Calculations with HSEsol in the unnamed code search 10 crystals that contain tin for a minimum direct gap of 1.2 eV, within 0.2 eV, one candidate at a time. A prior relaxation with PBE supplies the crystal structures for these calculations. The table below lists the mean atomic mass of each candidate, which is already known.

```
candidate,mean atomic mass (u)
TiSnPb2O6 (P4/mmm),68
SrSnB2O6 (R-3),32
Sn2Pb4TeSeS4 (Amm2),117
SnO2 (rutile),50
Ba2SrSn3O9 (Cmmm),57
GeSn5N8 (Pm),56
CaSnB2O6 (R-3),28
Hf3SnO8 (I-42m),65
Ba3Ti2SnO9 (Cmmm),51
SnPb4Te2Se3 (R3m),144
```

For crystals that contain tin, earlier results link a higher mean atomic mass to a smaller minimum direct gap in most cases, and the search relies on this link.

The search starts with SrSnB2O6, whose minimum direct gap comes out at 5.8 eV.

Too high, so we pick a crystal with a higher mean atomic mass. The choice is Sn2Pb4TeSeS4, at 117 u, which gives 1.2 eV.

The search therefore ends with this crystal, after two runs.